**Finding the biaxial strain in the (10-10) plane at which AlGa (R-3m) reaches a chosen mean nearest-neighbour distance**

The aim here is to find the biaxial strain in the (10-10) plane at which the mean nearest-neighbour distance of AlGa (R-3m) reaches 2.76 Å, within 0.01 Å. This is done with calculations using PBEsol in VASP. No settings other than -3, -1.5, 0, +1.5 and +3 % can be used in the calculations.

At +1.5 %, the first calculation gives 2.83 Å.

At this stage the value is too high. Since stretching a crystal usually moves its atoms apart, the search moved to 0 %, and the calculation there gave 2.81 Å.

Drawing a straight line through the last two results puts the target at about -3.8 %. The closest available setting is -3 %, and there the value is 2.76 Å.

With this value inside the tolerance, the search is finished.